The aim of this part of the work was to locate the pressure for which the density of CuScO2 (R-3m) equals 4.742 g/cm³ within a tolerance of 0.010 g/cm³. The calculations were carried out with rigid-ion Morse in LAMMPS 22 Jul 2025. Since runs are possible only at 0, 2.5, 5 and 7.5 GPa, the answer is restricted to these values.

An initial calculation at 7.5 GPa yields 4.809 g/cm³. It is known that pressure raises the density. As the current result was too high, this pointed to 5 GPa as the next setting, and the run there gave 4.738 g/cm³. This value lies within the tolerance, so the search was complete after two runs.